### Finding the share of B replaced by C that gives AgB (P6_3/mmc) a wanted lattice parameter c

At which share of B replaced by C does the lattice parameter c of AgB (P6_3/mmc) reach 3.01 Å, within 0.02 Å? We answer this with r2SCAN calculations in VASP. Only the settings 0, 25, 50 and 75 % are available for runs.

The search begins at 75 %, which gives 2.73 Å. The first result, taken at an end of the range, was too low. That leaves settings on one side only, so we go on with 25 %, which yields 3.00 Å. That is close enough to 3.01 Å, so we stop.